# Finding the biaxial strain in the (110) plane that gives Ba2ZrTiO6 (P4/mmm) the desired mean nearest-neighbour distance

The aim here is to find the biaxial strain in the (110) plane at which the mean nearest-neighbour distance of Ba2ZrTiO6 (P4/mmm) reaches 2.1694 Å within 0.0020 Å, using rigid-ion Morse calculations in LAMMPS. Runs are available at -2, -1, 0, +1 and +2 % and at no other settings, which means the setting in question can only be one of these.

The search begins at 0 %, where the result is 2.1785 Å. It is known that stretching a crystal usually moves its atoms apart. With the current value too high, this pointed the search toward -1 %, and the run there gave 2.1688 Å. The result is within the tolerance of the target, which concludes the search. Interpolated between the runs, the setting for exactly 2.1694 Å comes to about -0.94 %.